### Locating a wanted band gap among crystals that contain phosphorus

Among 11 crystals that contain phosphorus, the aim is to find a crystal with a band gap of 0.96 eV, within 0.06 eV. The calculations use PBE+D3 in CP2K 2026.2 and treat one candidate at a time. The calculations start from structures that had been relaxed beforehand with PBEsol.

Each candidate's mean atomic mass is known beforehand and is shown in the following table.

```
candidate,mean atomic mass (u)
Al2Ga2AsP3 (Pm),45.16
AlGa7P8 (P-4m2),47.68
Al2GaInAsP3 (Pm),50.79
AlIn5P6 (Cm),65.58
GaIn3As2P2 (Cm),78.25
Al2GaInP4 (Amm2),45.30
Ba2Ag2BiP (P-6m2),121.73
In5As2P3 (I-4m2),81.69
In5SbAs3P (R3m),95.16
Al3As2P (Cc),43.63
Al5As2P3 (I-4m2),37.77
```

Since earlier results for crystals that contain phosphorus show that those with a higher mean atomic mass mostly have a smaller band gap, the mean atomic mass of each candidate offered a guide to where its band gap would lie.

Starting with Al2GaInAsP3, the calculation gives 1.23 eV.

This is above the target, and GaIn3As2P2 is chosen next for its higher mean atomic mass of 78.25 u. It yields 0.20 eV.

According to a straight line through the last two results, a mean atomic mass of about 57.99 u should meet the target. The closest of the remaining crystals is AlIn5P6, with 65.58 u, which gives 0.99 eV.

The crystal therefore meets the condition, and no further candidates need to be checked.